## Finding the biaxial strain in the (100) plane that gives SiSn3O8 (Cmmm) a target volume per atom

For SiSn3O8 (Cmmm), the biaxial strain in the (100) plane is varied until the volume per atom reaches 11.441 Å³ within 0.020 Å³. Each run is a rigid-ion Morse calculation in LAMMPS 22 Jul 2025. Results are available for 0, +1, +2 and +3 %, and nowhere in between.

At +2 %, the starting run gives 11.293 Å³. It is known that stretching a crystal usually gives it more volume. With the current value too low, the next setting is +3 %, and it gives 11.448 Å³. With the target of 11.441 Å³ met within the tolerance, the search ends.